Worked example: which of the crystals of space group Pm-3m has the wanted volume per atom

Exercise: search 13 crystals of space group Pm-3m for a volume per atom of 26.5 Å³. The tolerance is 1.0 Å³. We calculate one candidate at a time with PBE in the unnamed code. The mean atomic mass of each candidate is already known. It is listed below.

```
candidate  mean atomic mass (u)
Be3BiAs                   62.19
Ti4C3                     32.50
Cr3PtC                    72.62
Ta2H3                     72.98
Cs5O3                     89.07
CdI4                     124.00
Na3AuBi                   94.98
SiS4                      31.27
Mo2C3                     45.59
Sn3Se2                   102.81
Zr4Al                     78.38
Ge4P3                     54.78
ZnBe3Se4                  51.04
```

Earlier results for crystals of space group Pm-3m show a trend. Those with a higher mean atomic mass mostly have a larger volume per atom. We use this to guide the choice. The search begins with Ti4C3, which gives 11.4 Å³. The result falls short of the target. The next candidate should have a higher mean atomic mass. We take Cr3PtC, whose mean atomic mass is 72.62 u, and obtain 11.4 Å³. That value is too low. A higher mean atomic mass should help, so we try Sn3Se2 (102.81 u). The result is 33.8 Å³. We draw a straight line through the last two results. It reaches the target near a mean atomic mass of 92.97 u. The closest candidate left is Na3AuBi (94.98 u), which gives 32.9 Å³. The last result lies above the target. We pick Zr4Al, since its mean atomic mass of 78.38 u is lower. Its result is 26.2 Å³. That is close enough to 26.5 Å³. This crystal is our answer.